Among 8 films with (0001) faces, the one with an electron affinity of 3.88 eV, within 0.10 eV, was sought. The electron affinity was calculated for one candidate at a time at the WC level with SIESTA 5.4.2. Values of the band gap are available from earlier calculations for all candidates and are collected in the following table.

| candidate | crystal structure | film | band gap (eV) |
|---|---|---|---|
| Y2O3(0001) | – | 10 Å, Y at the surface | 3.081 |
| In2O3(0001) | R-3c | 9.7 Å | 1.450 |
| GeO2(0001) | P3_121 | 9.4 Å | 2.618 |
| Y3GaO6(0001) | – | 10 Å, Ga at the surface | 3.871 |
| Ga2Se3(0001) | R-3c | 8.8 Å | 0.493 |
| Y3AlO6(0001) | – | 10 Å, Al at the surface | 4.129 |
| Si3N4(0001) | P6_3/m | 5.8 Å | 2.210 |
| Rh2O3(0001) | R-3c | 9.4 Å | 0.410 |

The choice of the next candidate was based on earlier results for films with (0001) faces, according to which a larger band gap is mostly accompanied by a smaller electron affinity.

The search was started with In2O3(0001), giving 5.59 eV. The value being above the target, the next candidate was Y2O3(0001), which has a larger band gap (3.081 eV). It gave 0.48 eV. A straight line through the last two results put the target at a band gap of about 1.996 eV. Of the candidates left, Si3N4(0001) came nearest, at 2.210 eV, and gave 3.93 eV. With this value, the crystal sought was found, and no further candidates were examined.